We determine, through calculations with optB88-vdW in SIESTA, the thickness of a film with (11-20) faces at which the ionisation energy of LiGaSe2 (R3m) equals 5.80 eV within 0.02 eV. The crystal structures used here had been relaxed beforehand with a different method, PBE. Because the runs could be performed only at 4.1, 6.1, 8.1 and 10.1 Å, the search for the wanted value is restricted to these settings.

We begin at 6.1 Å, which yields 5.85 eV.

The value is too high. Because one run cannot indicate the direction, a second one at 8.1 Å is needed, and it gives 5.81 eV. The value is therefore acceptable, and the search concludes after two runs in total.